Calculations with GLLB-SC in GPAW were used to determine at which biaxial strain in the (100) plane the effective electron mass of ZrSi3O8 (Fmm2) comes to 1.08 mₑ, within 0.02 mₑ. Each structure entered these calculations after a prior relaxation with r2SCAN. Runs are available at -1.5, 0, +1.5 and +3 % and at no other settings, which means the setting in question can only be one of these.

The initial run is made at 0 % and gives 0.97 mₑ.

The result falls short of the target, and a second point is needed to tell which way to move. At +3 %, the value is 1.20 mₑ.

A linear estimate from the last two results places the target near +1.4 %. The closest setting available is +1.5 %, where the value is 1.09 mₑ.

The result is within the tolerance of the target, which concludes the search.